# Finding a band gap match among crystals that contain fluorine

Which of 13 crystals that contain fluorine has a band gap of 7.00 eV, within 0.20 eV? Candidates are calculated one by one with LDA in GPAW. Structures were relaxed beforehand with r2SCAN. Known mean atomic mass for each candidate:

| candidate | structure | mean atomic mass (u) |
|---|---|---|
| GaInH6N2F6 | Cm | 21 |
| Sc2In2Sb3F3 | C2 | 74 |
| Pb3IF5 | Cmc2_1 | 94 |
| RbHgF3 | cubic perovskite | 69 |
| NaLiMg2F6 | Amm2 | 19 |
| Tl3SiF7 | P4/mbm | 70 |
| Cs2SeBrF6 | Fm-3m | 54 |
| Ag4OF | P2/m | 78 |
| Rb2SnF6 | Fm-3m | 45 |
| Cs2SiCl2F4 | I4/mmm | 49 |
| YOF | half-Heusler | 41 |
| Ca2SF2 | P-3m1 | 30 |
| Cs2PtH3F3 | Fmm2 | 58 |

For crystals that contain fluorine, a higher mean atomic mass has mostly gone with a smaller band gap in earlier results. That trend steers the selection.

Run 1, GaInH6N2F6: 4.71 eV. The result is below target, so NaLiMg2F6, with a lower mean atomic mass of 19 u, is next. It gives 6.90 eV. That matches the target of 7.00 eV, so this crystal is the answer. Search closed after two runs.